We look for the biaxial strain in the (010) plane at which ZrTa2Si6 (C222) has a density of 7.652 g/cm³. A deviation of up to 0.010 g/cm³ is accepted. Each run is a SevenNet-l3i5 calculation with SevenNet 0.13.0. Only the settings -2.4, -1.6, -0.8 and 0 % are available for runs.

We start at -2.4 %. The result is 7.723 g/cm³. So far the result is too high. From physics, stretching a crystal usually lowers its density. The next setting is chosen on the side this points to. -1.6 % gives 7.655 g/cm³. That is close enough to 7.652 g/cm³. We stop after two runs.